### Screening of films that contain nickel for a given work function

We looked for a work function of 3.60 eV, within 0.04 eV, among 10 films that contain nickel. One candidate at a time was calculated with PBE in GPAW.

The following table reports, for each candidate, the mean nearest-neighbour distance obtained in earlier calculations.

```
candidate	crystal structure	film	mean nearest-neighbour distance (Å)
Ni3Sn4(001)	C2/m	10.2 Å	2.5671
Al2NiCu(110)	P4/mmm	8.3 Å	2.4931
MnNi3(111)	Cu3Au type	8.2 Å	2.4865
Cs2Ni3Se4(110)	Fmmm	10.8 Å	2.5877
MnAlNiPd(110)	P4mm	6.3 Å	2.4899
Ni2SiGe(100)	Pmn2_1	3.4 Å	2.2289
NiPdGe2(010)	P2_1/m	3.6 Å	2.3678
TiNiCu(110)	I4mm	4.4 Å	2.3896
MnNiGe(11-20)	P6_3/mmc	6.1 Å	2.4655
YHfCoNi(010)	Pmc2_1	10.3 Å	2.5459
```

The search is guided by a trend seen in earlier results for films that contain nickel. In these, a larger mean nearest-neighbour distance is mostly accompanied by a smaller work function.

MnAlNiPd(110) was calculated first and gave a work function of 4.56 eV. The value was too high. The next candidate, Cs2Ni3Se4(110), has a larger mean nearest-neighbour distance of 2.5877 Å, and it gave 3.58 eV. It is therefore the crystal that was looked for. The search required two runs.